**Setting the share of Hf replaced by Ti to obtain a target lattice parameter a for HfO2 (P4_2/nmc)**

Our question concerns HfO2 (P4_2/nmc): what share of Hf replaced by Ti brings its lattice parameter a to 3.547 Å, give or take 0.009 Å? To find out, we run PBEsol calculations in VASP 6.6.1. For this task, the runs have been set up at 0, 25, 50, 75 and 100 % and at no other settings.

At 25 %, where we start, the calculation gives 3.525 Å. That is below the target, but one point is not enough to know in which direction to move. A second run at 75 % gives 3.418 Å. The last step went the wrong way, so we try 0 %, on the other side, which gives 3.552 Å. This meets the target of 3.547 Å within the tolerance, and the search is complete. For an exact value of 3.547 Å, interpolation between the runs gives a setting of about 4.6 %.

The runs discussed so far are summarised below, in the sequence in which they were performed.

| share replaced (%) | a (Å) |
|---|---|
| 25 | 3.525 |
| 75 | 3.418 |
| 0 | 3.552 |